The question is at which strain along [010] under uniaxial stress the minimum direct gap of TiWO5 (Pmn2_1) reaches 1.47 eV, within 0.04 eV. I answer it with PBE calculations in VASP 6.6.1. The set of settings I can compute is fixed to -2, -1, 0, +1 and +2 %, and no other setting can be checked.

The first run, at 0 %, gives 1.86 eV.

The result exceeds the target. To see which way to move, I make a second run at +1 %, which gives 2.03 eV.

The linear estimate from the last two runs is about -2.3 %. The closest setting is -2 %. It gives 1.46 eV.

This is within the tolerance, so I stop here.

All runs described so far are summarized below in the order in which I carried them out.

```json
[
  {"strain (%)": 0, "minimum direct gap (eV)": 1.86},
  {"strain (%)": 1, "minimum direct gap (eV)": 2.03},
  {"strain (%)": -2, "minimum direct gap (eV)": 1.46}
]
```